## Which of the crystals that contain tungsten has the wanted degree of spin polarisation near the Fermi level

The task is to find, among 8 crystals that contain tungsten, one with a degree of spin polarisation near the Fermi level of 85 %, give or take 3 %. Each candidate is calculated in turn with r2SCAN in VASP. Before these calculations, the structures had already been relaxed with PBEsol.

Before any calculation, the mean atomic mass of every candidate is at hand:

\begin{tabular}{lrr}
\hline
candidate & structure & mean atomic mass (u) \\
\hline
VW4N5 & I4/m & 86 \\
TaCo2Ru2W & Imm2 & 114 \\
Al5NiW2 & P4/mmm & 70 \\
VWO5 & Amm2 & 45 \\
Zn2FeW & P4/mmm & 93 \\
Co6WMo & P4/mmm & 79 \\
Ba2CoWO6 & Fm-3m & 61 \\
Co4WMo & F-43m & 86 \\
\hline
\end{tabular}

For crystals that contain tungsten, the mean atomic mass and the degree of spin polarisation near the Fermi level tend to move in opposite directions. Earlier results show that a higher mean atomic mass mostly means a lower degree of spin polarisation near the Fermi level. The search follows that hint.

We start with Co6WMo. The calculation gives 14 %. That is too low, so the next candidate should have a lower mean atomic mass. The choice is VWO5, whose mean atomic mass is 45 u. It gives 85 %. The result falls within the tolerance. This is the crystal the search set out to find.